# Search over biaxial strain in the (001) plane for a chosen minimum direct gap of Cu2SiS3 (Cmc2_1)

At which biaxial strain in the (001) plane does the minimum direct gap of Cu2SiS3 (Cmc2_1) come to 1.205 eV, within 0.010 eV? Calculations with PBEsol in the unnamed plane-wave code answer this. The data set covers -3, -2, -1 and 0 % and no intermediate settings.

Starting at −1 % gives a value of 1.379 eV. The value is above the target. With only one run, the direction is not yet known, so 0 % is tried next and gives 1.445 eV. The last two runs, joined by a straight line, point to about −3.6 %. The nearest setting available is −3 %, and it gives 1.202 eV. Since this lies within the tolerance of the target, no further runs are needed.